For In2SeS (P-6m2), the mean nearest-neighbour distance is to be brought to 2.6172 Å, within 0.0020 Å, by varying the biaxial strain in the (0001) plane. Calculations with rev-vdW-DF2 in VASP supply the values. No setting other than -2, -1, 0, +1 and +2 % is available for a run.

Run one is made at 0 % and gives 2.6080 Å. The value so far is too low. Since stretching a crystal usually moves its atoms apart, the next setting is +2 %. It gives 2.6273 Å. The last two runs, joined by a straight line, meet the target near +1.0 %. Of the available settings, +1 % is closest. It gives 2.6176 Å. The search ends here, after three runs. The result is within the tolerance.

All runs are collected in the following table, in chronological order.

\begin{tabular}{lr}
\hline
strain (\%) & mean nearest-neighbour distance (Å) \\
\hline
0 & 2.6080 \\
2 & 2.6273 \\
1 & 2.6176 \\
\hline
\end{tabular}